I need the biaxial strain in the (010) plane at which Nb3Zn4W3 (Amm2) has a density of 11.924 g/cm³, with a tolerance of 0.030 g/cm³. To find it I ran PBE calculations in VASP 6.6.1 at several settings. The settings open to me are -3.6, -2.4, -1.2 and 0 %. Nothing in between can be run.

The first run, at 0 %, gives 11.501 g/cm³. It is known that stretching a crystal usually lowers its density. The value I have is too low, so I stepped to −2.4 % on the appropriate side and obtained 11.838 g/cm³.

Closer, but still short of the target. Going further, to −3.6 %, gives 11.999 g/cm³. No setting meets the target. The target of 11.924 g/cm³ lies between the results for −3.6 % and −2.4 %, which are neighbours, but neither is within tolerance. The closest is −3.6 % with 11.999 g/cm³. A straight line between the two results reaches 11.924 g/cm³ at about −3.0 %.

For reference, I have collected all runs in the table that follows, in the order in which they were made.

```
strain (%)  density (g/cm³)
0                    11.501
−2.4                 11.838
−3.6                 11.999
```